Searching crystals of three elements for a target maximum zone-centre phonon frequency without LO shift

The task is to find a crystal with a maximum zone-centre phonon frequency without LO shift of 427.4 cm⁻¹, within 10.0 cm⁻¹, among 12 crystals of three elements. Calculations run one by one with PBEsol+D3(BJ) in SIESTA.

Table of bulk moduli, one per candidate, from earlier calculations:

| candidate | structure | bulk modulus (GPa) |
|---|---|---|
| MgGeN2 | R3m | 138.43 |
| MgCd4Se5 | I-4m2 | 55.55 |
| Zn2PBr | P3m1 | 46.93 |
| Al2PN | P3m1 | 116.98 |
| MgZnSe2 | P6_3mc | 57.29 |
| Al3As2P | Imm2 | 78.95 |
| Al2SbAs | R3m | 64.43 |
| MgSnN2 | P3m1 | 122.24 |
| LaAgF4 | R-3m | 71.16 |
| CdSnO3 | R32 | 154.93 |
| Ca2MgO3 | P-3m1 | 131.93 |
| Al5As2P3 | I-4m2 | 82.79 |

For crystals of three elements, earlier results link bulk modulus and maximum zone-centre phonon frequency without LO shift. A higher bulk modulus mostly means a higher maximum zone-centre phonon frequency without LO shift. The next candidate is chosen on that basis.

Candidate 1 is Al2SbAs. The calculated maximum zone-centre phonon frequency without LO shift is 371.6 cm⁻¹.

That is too low. Next comes a crystal with a higher bulk modulus: Al3As2P, at 78.95 GPa. It gives 438.2 cm⁻¹.

By a straight line through the last two points, the target lies at a bulk modulus of about 76.60 GPa. The next pick is LaAgF4 (71.16 GPa), which gives 409.7 cm⁻¹.

Search closed with no hit. Lower bound on bulk modulus: 71.16 GPa. Upper bound: 78.95 GPa. Both come from the results so far and the rule behind the search. The untried candidates all lie outside these bounds. Nearest result: Al3As2P, 438.2 cm⁻¹.